### On the pressure required for a prescribed lattice parameter a of SrZr2PbO6 (P4/mmm)

This study seeks the pressure that brings the lattice parameter a of SrZr2PbO6 (P4/mmm) to 4.126 Å, within 0.005 Å, by means of PET-OMat-S calculations with UPET. Runs could be performed exclusively at 0, 3, 6, 9 and 12 GPa, and no intermediate settings were considered.

At 0 GPa, the first result is 4.180 Å. The value obtained so far is too high. Since pressure usually shortens the lattice parameters, the next run used 6 GPa, which gave 4.129 Å. The value thus meets the target of 4.126 Å within the stated tolerance, and the search ends here after two runs.